Identification of a crystal with a prescribed density among crystals that contain zirconium

Calculations with PBE in VASP are used to find, among 11 crystals that contain zirconium, a crystal whose density equals 9.260 g/cm³ to within 0.200 g/cm³. Only one candidate is calculated at a time.

The candidates are listed below together with their mean atomic masses, which are known in advance.

| candidate | structure | mean atomic mass (u) |
|---|---|---|
| ZrBeF4 | F-43m | 29.37 |
| CaZr2N3 | Cmmm | 44.09 |
| ZrSi3 | Cu3Au type | 43.87 |
| Zr2PbO | P-3m1 | 101.41 |
| Zr2Ta3O2 | P6/mmm | 108.19 |
| Zr4PdGe | P4/mmm | 90.66 |
| Zr2SeS2 | P-6m2 | 65.11 |
| ZrH | P-3m1 | 46.12 |
| ZrH3 | Im-3m | 23.56 |
| Zr3PdSe4 | Pm-3m | 87.00 |
| ZrNb2N4 | P-1 | 47.58 |

Candidates were chosen with reference to earlier results for crystals that contain zirconium, which show that a higher mean atomic mass mostly goes with a higher density.

1. Starting with ZrSi3, a value of 4.596 g/cm³ is obtained.
2. This result is too low, so a crystal with a higher mean atomic mass is taken next: Zr2Ta3O2, with a mean atomic mass of 108.19 u. It gives 9.812 g/cm³.
3. Assuming a linear relation between the last two points, the target corresponds to a mean atomic mass of roughly 101.38 u. Among the candidates left, Zr2PbO is closest at 101.41 u, and it yields 9.361 g/cm³.

As this value lies within the tolerance of the target, the search among the crystals was concluded with this candidate.